At what pressure does the volume per atom of Ti2AlAuO6 (Pmm2) come to 11.63 Å³, within 0.20 Å³? To find out, we ran MACE-MPA-0 calculations in MACE 0.3.16 at several settings. Runs are only possible at the following settings: 0, 5, 10 and 15 GPa.

A first run at 0 GPa comes out at 14.36 Å³.

Our current value is too high. Physics points the way here: pressure lowers the volume per atom. Following that, we moved to 5 GPa and obtained 11.64 Å³. That is close enough to the target of 11.63 Å³, and no further runs are needed.